Among 13 crystals of space group R3m, we look for a longitudinal speed of sound of 3.889 km/s, within 0.200 km/s, by computing one candidate at a time with PET-OMat-S in UPET 0.3.1.

The table below gives the mean nearest-neighbour distance of every candidate from earlier calculations.

| candidate | mean nearest-neighbour distance (Å) |
|---|---|
| Al3In2Bi5 | 2.83 |
| ZnBe3Se2S2 | 2.18 |
| Al3CoNi | 2.51 |
| Ge7Sn3 | 2.58 |
| Al2CoNi | 2.45 |
| Zn2CuAuGe2 | 2.52 |
| B5SbAs3P | 2.07 |
| CuGeAsSe | 2.40 |
| MgTe | 2.82 |
| BaZrPCl | 2.79 |
| NbSi4C5 | 1.92 |
| ZnSiAsP | 2.35 |
| SrSbH | 2.15 |

The choice of candidates follows a trend seen in earlier results for crystals of space group R3m. In these, a larger mean nearest-neighbour distance usually comes with a lower longitudinal speed of sound.

Our first calculation, for B5SbAs3P, gives 7.373 km/s. A larger mean nearest-neighbour distance should lower the result, so we calculate Ge7Sn3, with 2.58 Å, and find 3.995 km/s. This crystal is therefore the one we look for, and the search ends.